## Finding the pressure that gives NbWMo2S8 (Cm) the wanted change in volume per atom

The target is a change in volume per atom of -2.8 % for NbWMo2S8 (Cm), within 0.3 %, and the setting to be found is the pressure. All runs use GFN1-xTB in tblite. Runs are possible at 1.5, 3, 4.5 and 6 GPa and at no other setting.

Starting at 6 GPa, the calculation gives -8.2 %. The starting setting sat at the edge of what is available, and the value it produced is too low. That leaves only settings on one side. Running 3 GPa next gives -4.8 %. From the last two runs, a linear estimate places the target near 1.2 GPa. The run at 1.5 GPa, the nearest available setting, gives -2.6 %. This is within the tolerance, so the search ends here after three runs.